There are 11 crystals of space group Pmm2 to choose from, and the one wanted has an electron mean free path at 300 K of 4.20 nm, to within 1.00 nm. Its electron mean free path at 300 K is found by calculations with PBEsol in the unnamed code, done for one candidate after another. The Drude plasma energy of each candidate is already known from earlier calculations and is listed in the table below.

```
candidate  Drude plasma energy (eV)
AuPd3                         4.901
Cu3Au                         7.699
NiPtMo2                       4.984
PtIrWMo                       5.449
AgAu3                         8.233
NbMoN2                        4.990
Au3Pd                         6.710
AgPtMo2                       4.460
NiPdSi2                       5.320
VWC2                          4.982
AgIrW2                        4.769
```

Among crystals of space group Pmm2, a higher Drude plasma energy has mostly been found together with a longer electron mean free path at 300 K in earlier results, so this helped decide which candidate to try next. For the first candidate, NbMoN2, the calculated electron mean free path at 300 K is 6.87 nm. The result lies above the target, so AgIrW2 is tried next, as its Drude plasma energy is lower (4.769 eV). It gives 4.47 nm. Since this lies within the tolerance, this crystal is the one being searched for.